The question: at which strain along [0001] under uniaxial stress does the volume per atom of BaTiFe2O6 (R3) reach 11.718 Å³, within 0.010 Å³? Calculations with r2SCAN in VASP answer it. Only the settings -1, 0, +1 and +2 % are open to us.

We begin at 0 %. The result is 11.780 Å³.

At this point the value is too high. A known fact helps here: stretching a crystal usually gives it more volume. It points the search toward -1 %. The value for -1 % is 11.716 Å³.

That result is close enough to the target of 11.718 Å³. The search stops here.